A change in volume per atom of −0.82 %, to within 0.04 %, is sought among 11 copper-doped crystals that contain silver. Each candidate in turn is calculated with PBEsol in VASP 6.6.1. Earlier calculations provide the distance to the site's neighbours of every candidate, as listed in the following table.

| candidate | crystal structure | defect | mean distance to neighbours (Å) |
|---|---|---|---|
| Al2CoAg | P4/mmm | Cu-doped, −3% biaxial strain in the (001) plane, cell of 32 atoms | 2.765 |
| Li2InAg | F-43m | Cu-doped, cell of 32 atoms | 2.721 |
| Li3Ag3BrCl5 | P3m1 | Cu-doped, cell of 36 atoms | 2.595 |
| Ag5Pb2O6 | P-31m | Cu-doped, cell of 26 atoms | 1.954 |
| AlAgS2 | I-42d | Cu-doped, cell of 32 atoms | 2.335 |
| Ta6AgAu | Pm-3 | Cu-doped, cell of 32 atoms | 2.821 |
| LiAl2AgPd4 | R-3m | Cu-doped, cell of 32 atoms | 2.784 |
| Mg3InAg4 | R-3m | Cu-doped, cell of 32 atoms | 3.002 |
| Li3Ag | P6_3/mmc | Cu-doped, cell of 24 atoms | 2.748 |
| CrAgSe2 | R3m | Cu-doped, cell of 28 atoms | 2.499 |
| AgAu | R-3m | Cu-doped, cell of 32 atoms | 2.830 |

Among copper-doped crystals that contain silver, a larger distance to the site's neighbours has mostly gone with a larger change in volume per atom in earlier results, and the choice of candidates is guided by this.

1. The first calculation, for Cu-doped AlAgS2, yields −1.68 %.
2. Since the result falls short of the target, Cu-doped Li3Ag is chosen next for its larger distance to the site's neighbours of 2.748 Å. Its value is −3.11 %.
3. With Cu-doped Li3Ag the result moves the wrong way, so the distance to the site's neighbours is only a rough guide. The search continues from here. Since the result falls short of the target, Cu-doped AgAu is chosen next for its larger distance to the site's neighbours of 2.830 Å. Its value is −0.82 %.

The search therefore ends here, after three runs, with this crystal as the answer.